# Adjusting the share of Zn replaced by Cd to set the formation energy of Mg4Zn3O7 (C2/m)

At which share of Zn replaced by Cd does the formation energy of Mg4Zn3O7 (C2/m) reach -2.407 eV/atom, within 0.010 eV/atom? Calculations with r2SCAN+rVV10 in the unnamed plane-wave code answer this. Calculations are available only at the following settings: 0, 33.3, 66.7 and 100 %.

The first run, at 33.3 %, gives -2.321 eV/atom. Since the value is too high and a single run gives no direction, a further run follows at 66.7 %. It gives -2.251 eV/atom. The last step went the wrong way, so the next run is made on the other side, at 0 %. It gives -2.412 eV/atom. The result meets the target of -2.407 eV/atom within the tolerance, which ends the search after three runs.

For reference, the runs are gathered below in the sequence in which they were performed.

```json
[
  {"share replaced (%)": 33.3, "formation energy (eV/atom)": -2.321},
  {"share replaced (%)": 66.7, "formation energy (eV/atom)": -2.251},
  {"share replaced (%)": 0, "formation energy (eV/atom)": -2.412}
]
```